Search among crystals of space group Fm-3m that contain oxygen for a given density

Question: which of the 9 crystals of space group Fm-3m that contain oxygen has a density of 7.697 g/cm³, within 0.090 g/cm³? The density is calculated with PBEsol in Quantum ESPRESSO 7.5, one candidate at a time. Already available for all candidates is the mean atomic mass:

```
candidate  mean atomic mass (u)
KLaZr2O6                     46
Ba2NaIO6                     52
KLaTi2O6                     37
Ba2TaAlO6                    58
La2TiFeO6                    48
Ba2ZnMoO6                    53
Ba2ZrPbO6                    67
Sr2GaSbO6                    46
Ba2TaFeO6                    61
```

For crystals of space group Fm-3m that contain oxygen, earlier results indicate that mean atomic mass and density mostly rise together: a higher mean atomic mass usually means a higher density. The next candidate is picked on this basis.

First candidate: Sr2GaSbO6, with a density of 6.278 g/cm³. Below the target, so the choice moves to a higher mean atomic mass. Ba2TaFeO6 (61 u) gives 7.666 g/cm³. This meets the target of 7.697 g/cm³, so the search ends with this crystal.